### Setting the band gap of Si2GeN4 (P2_1/m) by adjusting the biaxial strain in the (001) plane

The aim is to find the biaxial strain in the (001) plane giving Si2GeN4 (P2_1/m) a band gap of 3.33 eV, accurate to 0.02 eV. Each run is a PBEsol+D3(BJ) calculation in GPAW. For the structures, we used geometries relaxed with PBE. The set of possible runs is fixed: -1.6, -0.8, 0, +0.8 and +1.6 %.

The search begins with a run at 0 %, giving 3.47 eV. This is above the target. With only one point, the direction is not yet clear, so we try +0.8 % next, which gives 3.37 eV. The last step went the right way but not far enough, so the next run is at +1.6 %, further on. It gives 3.26 eV. No setting meets the tolerance. The target of 3.33 eV lies between the results for +0.8 % and +1.6 %, which are neighbours among the available settings, but neither is close enough. The nearer of the two is +0.8 %, at 3.37 eV. A straight line between the two results reaches the target at about +1.09 %.

For reference, all runs are set out here in chronological order.

```
strain (%)  band gap (eV)
0                    3.47
0.8                  3.37
1.6                  3.26
```